Bi2SeO2 (I4/mmm): band gap against pressure

Runs with PBEsol in FLEUR are used to find the pressure at which Bi2SeO2 (I4/mmm) reaches a band gap of 0.42 eV. A deviation of up to 0.01 eV is accepted. Before these calculations, the structures had been relaxed with PBE. Runs are possible only at 0, 1.5, 3 and 4.5 GPa.

At 0 GPa, the first run yields 0.32 eV.
The first run at an extreme setting gave a value that was too low. This leaves settings on one side only. We therefore try 1.5 GPa. The result is 0.37 eV.
The last two runs, joined by a straight line, hit the target near 3.0 GPa. The closest available setting is 3 GPa, which gives 0.42 eV.
The result lies within the tolerance. No further runs are needed.